Using PET-MAD-S 1.6 in UPET 0.3.1, the Debye temperature is calculated candidate by candidate until one of the 10 crystals that contain tin comes within 5.0 K of 343.2 K.

Earlier calculations give the volume per atom for every candidate, as listed here.

```
candidate,structure,volume per atom (Å³)
TiPdSn,half-Heusler,19.627
CuPdSnSb,P3m1,19.696
Rh2IrSn,I4/mmm,15.118
GeSnTeS,Cm,27.715
HfSnS4,Imma,23.453
CaLaSn,P6_3/mmc,30.679
Ba2SnS4,Ama2,30.778
Zn2GeSnN4,Pc,12.398
SnS2,Fd-3m,23.582
SrSnSe2,Imma,29.239
```

Within crystals that contain tin, earlier results point to a lower Debye temperature for those with a larger volume per atom, in most cases. This serves as a guide in the search.

The first candidate is TiPdSn, and its Debye temperature comes out as 320.5 K.

Since the value is below the target, a candidate with a smaller volume per atom is chosen: Rh2IrSn, at 15.118 Å³. Its result is 340.5 K.

This is the crystal that was looked for, so the search ends here.